**Finding a crystal with the right density among crystals that contain vanadium**

We have 12 crystals that contain vanadium and want the one whose density is 8.210 g/cm³, within 0.200 g/cm³. Each candidate gets its own PBEsol calculation in the unnamed code, one after another.

We already know the mean atomic mass of all the candidates:

```
candidate	mean atomic mass (u)
TiVMnFeO6 (R3)	30.56
Zr3VC4 (Cmmm)	46.58
K2TaVO6 (Amm2)	40.61
LaYV2O6 (P-3m1)	42.57
NbVCS (R3m)	46.98
ZrV6N7 (R-3)	35.35
V3GeN (Cmcm)	47.89
VGa3O7 (R3m)	33.83
Ta2V3MoC6 (P3m1)	56.90
TaV (P4/nmm)	115.95
VO (NiAs type)	33.47
HfV3O8 (Pmmm)	38.28
```

We lean on earlier results for crystals that contain vanadium here, which show that those with a higher mean atomic mass mostly also have a higher density.

1. First up is VGa3O7, which gives 4.709 g/cm³.
2. Since that is too low, Ta2V3MoC6, with a higher mean atomic mass of 56.90 u, is next. Result: 9.687 g/cm³.
3. Drawing a straight line through the last two points, the target should sit near a mean atomic mass of 50.06 u. The closest remaining candidate is V3GeN, at 47.89 u, which gives 6.896 g/cm³.

Let me sum up where we are. The rule behind the search, together with the results in hand, narrows the mean atomic mass of the crystal we need to the range from 47.89 u to 56.90 u. None of the remaining untried candidates sits inside it, so the search stops here. The closest value we saw was 6.896 g/cm³, and it belongs to V3GeN.